Which of 11 crystals of four elements has a maximum zone-centre phonon frequency without LO shift of 657.5 cm⁻¹, within 20.0 cm⁻¹? We calculate the maximum zone-centre phonon frequency without LO shift one candidate at a time with MACE-MPA-0 in MACE 0.3.16. Below is the volume per atom of each candidate, as obtained in earlier calculations.

| candidate | volume per atom (Å³) |
|---|---|
| AlIn4As3P2 (R3m) | 27.04 |
| LaYGa2O6 (Fm-3m) | 11.67 |
| LaTi2BiO6 (R32) | 12.60 |
| Na2TiMoO6 (P4/mmm) | 11.97 |
| CdCuSnO3 (Pmm2) | 18.38 |
| Ba2TlRuO6 (Fm-3m) | 15.20 |
| Zn3CdTe2Se2 (Pm) | 28.13 |
| ScAl2InS6 (R3) | 19.64 |
| TiTaNbC3 (Imm2) | 10.91 |
| Zr3HfS4O4 (Cmmm) | 17.29 |
| AlTlAsP (P3m1) | 25.54 |

In earlier results for crystals of four elements, the volume per atom and the maximum zone-centre phonon frequency without LO shift mostly moved in opposite directions, with a larger volume per atom matching a lower maximum zone-centre phonon frequency without LO shift. This informs which candidate comes next.

The first result, for LaTi2BiO6, is 547.4 cm⁻¹. This is too low, so the next candidate has a smaller volume per atom: TiTaNbC3, with 10.91 Å³. It gives 660.5 cm⁻¹. With this, the crystal that was looked for is found.